We wish to determine the pressure for which Si5Ge2Sn (P3m1) has a mean nearest-neighbour distance of 2.42 Å, allowing a tolerance of 0.01 Å. Each trial is a calculation with r2SCAN, carried out in GPAW 26.7.0. Only the settings 0, 2, 4 and 6 GPa may be used for runs. Intermediate values are not accessible.

We begin at 6 GPa, which yields 2.36 Å. As the value found so far is too low and pressure usually brings the atoms closer together, the search continues with 2 GPa. The result at this setting is 2.39 Å. The change was in the right sense but too small. The next run is therefore made further on, at 0 GPa, and gives 2.41 Å. This lies within the tolerance of the target, and the search ends here after three runs.